We screened 12 point defects in crystals that contain antimony for a defect formation energy of 0.8 eV, within 0.1 eV, by calculating one candidate at a time with PBE in VASP.

The maximum shift of a host atom of each candidate, known from earlier calculations, is listed below.

| candidate | crystal structure | defect | max. shift of a host atom (Å) |
|---|---|---|---|
| Sb4Te3S3 | – | S vacancy (3-fold site), sheet, cell of 19 atoms | 0.250 |
| Bi3SbTe3S3 | – | S vacancy (next to 4 Bi and 2 Sb), sheet, cell of 19 atoms | 0.419 |
| Sb2Te3 | – | Te-on-Sb antisite, sheet, cell of 35 atoms | 0.043 |
| Al5GaSb6 | P3m1 | Sb interstitial, cell of 37 atoms | 1.495 |
| Ag5HgSbO6 | P-31c | Ag vacancy (3-fold site), cell of 25 atoms | 0.239 |
| AlGa4Sb3As2 | R3m | Al-on-Sb antisite (site 3 of 3), cell of 30 atoms | 0.146 |
| BiSbTe3 | – | Te-on-Bi antisite, sheet, cell of 35 atoms | 0.129 |
| Sb4Te5Se | Cm | Se-on-Sb antisite (site 1 of 4), cell of 30 atoms | 0.344 |
| In3SbP2 | C222 | P vacancy (site 2 of 3), cell of 23 atoms | 0.505 |
| Ga4SbAs3 | P-43m | Sb vacancy, cell of 31 atoms | 0.327 |
| In2SbAs | P-4m2 | As interstitial, cell of 33 atoms | 1.290 |
| Sb3As | R-3m | As vacancy, +1.5% biaxial strain in the (0001) plane, cell of 31 atoms | 0.487 |

Among point defects in crystals that contain antimony, a larger maximum shift of a host atom had mostly gone with a higher defect formation energy in earlier results, and this was used to select the next candidate.

We began with the Al-on-Sb antisite in AlGa4Sb3As2, which gave 1.5 eV. This result was too high, so a crystal with a smaller maximum shift of a host atom was taken next: the Te-on-Sb antisite in Sb2Te3, with 0.043 Å, gave 0.8 eV. This crystal was accordingly the one sought, and no further candidates were examined after two runs.